**Screening crystals that contain rubidium by linear thermal expansion coefficient at 300 K**

This search goes through 9 crystals that contain rubidium to find one with a linear thermal expansion coefficient at 300 K of 18.70 ×10⁻⁶/K, within 1.00 ×10⁻⁶/K. Candidates are calculated one by one with PET-OMAD-S, using UPET.

Earlier calculations give the bulk modulus of each candidate, as listed below.

| candidate | bulk modulus (GPa) |
|---|---|
| Rb4BrCl3 (Pm-3m) | 15.36 |
| RbScS2 (R-3m) | 51.26 |
| Rb4ICl3 (Pm-3m) | 14.03 |
| Rb2PtC2 (P-3m1) | 40.28 |
| CsRbF2 (P4/mmm) | 26.34 |
| RbK3F4 (Pm-3m) | 32.14 |
| RbScSe2 (R-3m) | 42.12 |
| RbKF2 (P4/mmm) | 28.88 |
| RbCl (rock salt) | 16.33 |

Earlier results for crystals that contain rubidium show that those with a higher bulk modulus mostly have a smaller linear thermal expansion coefficient at 300 K. This rule guides the choice of the next candidate.

1. The first calculation is for RbScS2 and gives 16.62 ×10⁻⁶/K.
2. Too low. Following the rule of thumb, we pick RbScSe2, with a lower bulk modulus of 42.12 GPa. The result is 17.53 ×10⁻⁶/K.
3. Linear estimate from the last two results: bulk modulus about 30.37 GPa. The nearest remaining candidate, RbKF2 at 28.88 GPa, gives 43.44 ×10⁻⁶/K.
4. Linear estimate: a bulk modulus of about 41.52 GPa. Nearest candidate left: Rb2PtC2, with 40.28 GPa. Result: 21.77 ×10⁻⁶/K.

No crystal was found. To see why the search stops, compare two facts. First, the results so far and the search rule require a bulk modulus between 40.28 GPa and 42.12 GPa. Second, none of the candidates not yet tried lies in that range. The result nearest to the range was 17.53 ×10⁻⁶/K, for RbScSe2.